## Adjusting the biaxial strain in the (001) plane to set the minimum direct gap of ZnTe (zinc blende)

Calculations at the PBE level in GPAW were used to locate the biaxial strain in the (001) plane at which ZnTe (zinc blende) attains a minimum direct gap of 1.04 eV, to within 0.01 eV. Runs can be carried out only at -0.75, 0, +0.75 and +1.5 %, with no intermediate settings.

We began at 0 %, which yields 1.12 eV.

This exceeds the target, so a second run at +1.5 % was needed to see which way to proceed, and it gives 0.98 eV.

According to a linear estimate from the last two runs, the target is reached at about +0.86 %. At +0.75 %, the closest available setting, we find 1.05 eV.

Since this is within the tolerance, the search is complete after three runs.